Search for a target electronic permittivity among crystals that contain germanium

This section identifies which of 13 crystals that contain germanium has an electronic permittivity of 5.24, within 0.09. The electronic permittivity is calculated for one candidate at a time with r2SCAN in the unnamed code. Before these calculations, the structures had been relaxed using PBE.

Earlier calculations give the band gap of each candidate, as listed in the following table.

| candidate | structure | band gap (eV) |
|---|---|---|
| Si3Ge3N8 | Imm2 | 2.568 |
| Hf3Ge3N8 | P-6 | 1.899 |
| SiGe5N8 | Pm | 2.706 |
| Si2GeN4 | Pm | 4.009 |
| HfGe5N8 | Pm | 1.948 |
| Zr3Ge3N8 | R3 | 1.506 |
| Si3Ge3N8 | P-6 | 3.478 |
| Ge5SnN8 | Pm | 1.720 |
| Hf5GeN8 | Pm | 1.587 |
| SiGe4SnN8 | R3m | 1.823 |
| Si5GeN8 | Pm | 4.447 |
| ZrSi4GeN8 | Pm | 3.137 |
| Ge3N4 | P31c | 2.396 |

Earlier calculations on crystals that contain germanium indicate that band gap and electronic permittivity mostly move in opposite directions: a larger band gap usually accompanies a lower electronic permittivity. The candidates are chosen accordingly.

SiGe4SnN8 is taken first and gives 6.48. As the result exceeds the target, the next candidate has a larger band gap. This is ZrSi4GeN8, at 3.137 eV, which gives 4.78. By a linear estimate, the target corresponds to a band gap of about 2.781 eV. SiGe5N8, whose band gap of 2.706 eV is nearest among the remaining candidates, yields 4.75. For SiGe5N8, the value departs from the target rather than approaching it. The band gap thus accounts for only part of the variation, and further candidates are needed. A result below the target calls for a crystal with a smaller band gap. The next candidate, HfGe5N8 (1.948 eV), gives 5.24. This crystal thus meets the target of 5.24 within the tolerance and ends the search after four runs.